# TaW (Cmmm): volume per atom against biaxial strain in the (100) plane

Task: find the biaxial strain in the (100) plane at which TaW (Cmmm) has a volume per atom of 16.731 Å³, within 0.030 Å³. The runs use PBE in CP2K. The choice of setting is limited to -3.6, -2.4, -1.2 and 0 %.

The calculation at -3.6 % comes first. It gives 16.320 Å³. The value so far is too low. We know that stretching a crystal usually gives it more volume. So the next setting is -1.2 %. It gives 16.733 Å³. That is close enough. The search took two runs. Exactly 16.731 Å³ would follow at about -1.21 %, by interpolation between the runs.